# The pressure at which SiGe3O8 (Immm) attains a prescribed mean nearest-neighbour distance

The pressure is varied until the mean nearest-neighbour distance of SiGe3O8 (Immm) lies within 0.001 Å of 1.848 Å. The mean nearest-neighbour distance is obtained with rigid-ion Morse in LAMMPS. Only the settings 0, 1.5, 3, 4.5 and 6 GPa are available for calculation.

At 0 GPa, the first run yields 1.857 Å. The search has so far given a value that is too high. We used the fact that pressure usually brings the atoms closer together to choose the next setting. That setting is 3 GPa. The result is 1.851 Å.

A straight line through the last two runs reaches the target at about 4.5 GPa. The nearest available setting is 4.5 GPa, which gives 1.847 Å. This run at 4.5 GPa gives 1.847 Å, which meets the target of 1.848 Å. The search took three runs.